Goal: find the biaxial strain in the (0001) plane at which the minimum direct gap of Cs6Br4O (R-3c) reaches 1.786 eV, within 0.004 eV. Calculations with PBEsol+D3(BJ) in VASP 6.6.1 answer this. Before these runs, all structures were relaxed using PBE. The settings open to us are limited to -1.6, -0.8, 0, +0.8 and +1.6 %.

Run one is at +1.6 % and gives 1.778 eV. Since the first run was at the end of the range and already came out too low, the search can move in one direction only. 0 % gives 1.817 eV. The results at 0 % and +1.6 % bracket the target. A run at +0.8 %, in between, gives 1.797 eV. No available setting gives 1.786 eV within the tolerance. Between the neighbours +0.8 % and +1.6 % it would be reached at about +1.26 %, judging by a straight line through their results. Closest run: +1.6 %, 1.778 eV.